### Finding the biaxial strain in the (001) plane that gives In2O3 (Pbca) a chosen in-plane stress

At which biaxial strain in the (001) plane does the in-plane stress of In2O3 (Pbca) reach 7.14 GPa within 0.80 GPa? Determined by calculations with PET-MAD-S 1.6 in UPET. Runs are possible only at -3, -1.5, +1.5 and +3 %.

At -1.5 %: -3.95 GPa. It is known that more stretching needs more tensile stress. With the value too low, this favours +1.5 %, which gives 3.73 GPa. A straight line through the last two results points to about +2.8 %. The nearest setting, +3 %, gives 7.08 GPa. That matches 7.14 GPa within tolerance, and the search stops here, after three runs.